Using PBEsol in SIESTA 5.4.2, we calculate the volume per atom of 11 crystals that contain hafnium one by one until a value of 20.2 Å³, within 0.1 Å³, turns up.

Here are the candidates with their known mean atomic masses:

| candidate | structure | mean atomic mass (u) |
|---|---|---|
| ZrHf2SnO8 | C2/m | 57.91 |
| Ca3Hf3Sn2C2 | P-4m2 | 91.71 |
| HfMoN2 | P-6 | 75.61 |
| ZrHf2GeO8 | Pmm2 | 54.07 |
| NaHfTiBiO6 | F-43m | 55.43 |
| MgHf2O5 | Cmcm | 57.66 |
| HfSnO4 | P4/nbm | 60.20 |
| Ba2HfTiO6 | Fm-3m | 59.70 |
| BaHfAl2O6 | P4/mmm | 46.58 |
| Hf4Ti2C3N3 | Pm | 73.98 |
| Zr4HfO10 | R-3m | 46.89 |

For crystals that contain hafnium, earlier results show that the volume per atom is mostly larger where the mean atomic mass is higher. We let this guide the search.

1. For Zr4HfO10, the first crystal calculated, the volume per atom is 10.9 Å³.
2. The result is below the target, which points to a crystal with a higher mean atomic mass. For Ca3Hf3Sn2C2, with a mean atomic mass of 91.71 u, the value obtained is 20.2 Å³.

The value is within the tolerance, so the search ends with this crystal after two runs.